Finding the share of Ba replaced by Ca at which Ba2PdO3 (Immm) reaches a set volume per atom

I want the share of Ba replaced by Ca that brings the volume per atom of Ba2PdO3 (Immm) to 16.9 Å³, within 0.2 Å³, and I find it through PBEsol calculations in VASP. The available settings are 0, 25, 50, 75 and 100 %. I cannot run the calculation at any other value.

The run at 75 % comes first and gives 14.1 Å³.

That is too low, and one run does not tell me which way to go, so I make a second run at 25 %. It gives 16.0 Å³.

Drawing a straight line through the last two points, I expect the target at about 1 %. The run at 0 %, the nearest setting, gives 17.0 Å³.

That is within the tolerance, so the search stops here.